# Locating a target Young's modulus among crystals that contain magnesium

Calculations with MACE-MPA-0 in MACE 0.3.16, made for one candidate at a time, are to find which of 12 crystals that contain magnesium has a Young's modulus of 80 GPa, within 4 GPa.

Earlier calculations give the volume per atom of each candidate, as listed below.

```
candidate     structure  volume per atom (Å³)
MgZn2HgO4            Cm                 13.67
SrLi2MgAsPO8         P3                 11.60
Li2Mg4CoAu         R-3m                 16.92
MgPbS2             R-3m                 22.35
Mg5TeSeS3          Imm2                 26.18
Ca2MgNi3H9        P-3m1                  8.42
MgCdO2             Pmmn                 11.69
Li4Mg3Hg          Im-3m                 19.27
MgSe           wurtzite                 27.12
KMg9Co2          P6/mmm                 23.84
Mg2SiGeAs4          I-4                 24.77
MgZnAlCuTe4         I-4                 30.25
```

Previous results for crystals that contain magnesium show volume per atom and Young's modulus mostly moving in opposite directions, those with a larger volume per atom having a lower Young's modulus. This guides the selection. The calculation for the first candidate, SrLi2MgAsPO8, yields 117 GPa. The value exceeds the target, so the search moves to a larger volume per atom, taking Li2Mg4CoAu (16.92 Å³). Its result is 69 GPa. The last two results, joined by a straight line, point to a volume per atom of about 15.70 Å³. The next candidate is MgZn2HgO4, whose volume per atom of 13.67 Å³ comes closest, and it gives 81 GPa. The result agrees with 80 GPa within the tolerance, which identifies this crystal as the one sought.